Of 11 crystals of space group Cm, the one whose maximum zone-centre phonon frequency without LO shift equals 413.0 cm⁻¹ to within 20.0 cm⁻¹ is to be identified. Calculations are done singly, with MACE-MPA-0 using MACE. From previous calculations, the following values of the bulk modulus are known for the candidates.

| candidate | bulk modulus (GPa) |
|---|---|
| AlGa2In3P6 | 77 |
| ZrNb2WN4 | 294 |
| Sr2Pb2As3Cl3 | 23 |
| AlGaB2N4 | 225 |
| Ce2CdPt2Pb | 64 |
| Al3SbAsP | 74 |
| Si3Sn3Pb4 | 40 |
| Si3Sn2C5 | 178 |
| Zn4CdO5 | 117 |
| Si4Ge7Sn | 73 |
| ZnCdGe2O4 | 19 |

The choice is guided by a trend seen in earlier results for crystals of space group Cm: where the bulk modulus is higher, the maximum zone-centre phonon frequency without LO shift is mostly higher as well.

The first calculation, for Sr2Pb2As3Cl3, yielded 197.4 cm⁻¹.

The result falls short of the target. The next candidate is therefore Zn4CdO5, whose bulk modulus is higher at 117 GPa. Its result was 511.0 cm⁻¹.

A linear estimate from the last two results placed the target at a bulk modulus of about 88 GPa. The nearest candidate left was AlGa2In3P6 (77 GPa), which gave 401.9 cm⁻¹.

This identifies the crystal in question, and no further candidates were examined.